**On the strain along [001] under uniaxial stress required for a given minimum direct gap of YSc4Al2N7 (Cm)**

The aim is to find the strain along [001] under uniaxial stress at which the minimum direct gap of YSc4Al2N7 (Cm) equals 1.650 eV, within a tolerance of 0.004 eV. The calculations use r2SCAN in GPAW. The set of settings at which calculations were possible is limited to -3, -2, -1 and 0 %.

A first run is made at 0 %, giving 1.567 eV. A value that is too low at an extreme setting leaves only one direction open. Accordingly, -2 % was examined next, and it gave 1.606 eV. Since the last step fell short, the next run proceeds further in the same direction, to -3 %. It gives 1.650 eV. With this result inside the tolerance, the search is complete after three runs.